# Setting pressure so that BiO2 (P4_2/mnm) has the wanted density

Search over pressure for BiO2 (P4_2/mnm): the density should come to 8.908 g/cm³ within 0.020 g/cm³. Calculations: LDA, CP2K. Calculations can be done at 0, 2, 4 and 8 GPa only.

First run at 0 GPa: 8.781 g/cm³.

The value so far is too low. Since pressure raises the density, the next setting is 2 GPa, which gives 8.911 g/cm³. This is within the tolerance, so the search ends.